Among 8 crystals of space group I-4m2 that contain oxygen, we seek a density of 8.31 g/cm³, allowing a deviation of 0.10 g/cm³. Calculations with MS2 in VASP proceed one candidate at a time. We know the mean atomic mass of all candidates in advance, as the table below shows.

```
candidate  mean atomic mass (u)
HfSi2SnO8                  40.1
HfTiSi2O8                  34.2
HfSi2GeO8                  36.3
TaWO4                      71.5
Hf2SiGeO8                  48.8
Y2VAsO8                    36.0
TiWO4                      49.3
VWO4                       49.8
```

Among crystals of space group I-4m2 that contain oxygen, a higher mean atomic mass mostly goes with a higher density, as earlier results show. The search uses this relation to choose its candidates.

1. For HfTiSi2O8, our first candidate, the calculation yields 5.56 g/cm³.
2. Too low a value calls for a higher mean atomic mass. With 49.8 u, VWO4 fits, and its calculation yields 8.04 g/cm³.
3. This result is too low, so we turn to a crystal with a higher mean atomic mass: TaWO4, whose mean atomic mass is 71.5 u. It gives 10.62 g/cm³.

This search does not reach its target of 8.31 g/cm³. After three runs, the results and the guiding rule confine the mean atomic mass of the wanted crystal to values between 49.8 u and 71.5 u, a range that no untried candidate occupies. The value nearest to it is 8.04 g/cm³, obtained for VWO4.